This section determines the biaxial strain in the (0001) plane at which the mean nearest-neighbour distance of AlFeBi2O6 (R3) reaches 2.0114 Å, within 0.0005 Å. The answer is obtained from PBE calculations in VASP 6.6.1. The available runs are restricted to the settings -0.75, 0, +0.75 and +1.5 %.

A first calculation at 0 % gives 2.0051 Å. It is known that stretching a crystal usually moves its atoms apart. With the present value too low, the appropriate next setting is +0.75 %, and it gives 2.0084 Å. Drawing a straight line through the two most recent results gives about +1.43 % for the target. The run at +1.5 %, the nearest available setting, gives 2.0114 Å. This lies within the tolerance, and the search is complete after three runs.